Finding the pressure at which AlN (wurtzite) reaches a given mean nearest-neighbour distance

The question is at which pressure the mean nearest-neighbour distance of AlN (wurtzite) reaches 1.8813 Å, within 0.0008 Å. I answered it with MEAM calculations in LAMMPS 22 Jul 2025. We can only run the calculations at 0, 1.5, 3, 4.5 and 6 GPa.

At 0 GPa, the first run gives 1.8930 Å. The value so far is too high. Since pressure usually brings the atoms closer together, the next run was 1.5 GPa, which gave 1.8890 Å. A straight line through the last two runs reaches the target at about 4.4 GPa. The nearest available setting is 4.5 GPa, which gives 1.8815 Å. The result is within the tolerance. The search is finished after three runs.

The table lists every run from the steps above, in order.

```
pressure (GPa)  mean nearest-neighbour distance (Å)
0                                            1.8930
1.5                                          1.8890
4.5                                          1.8815
```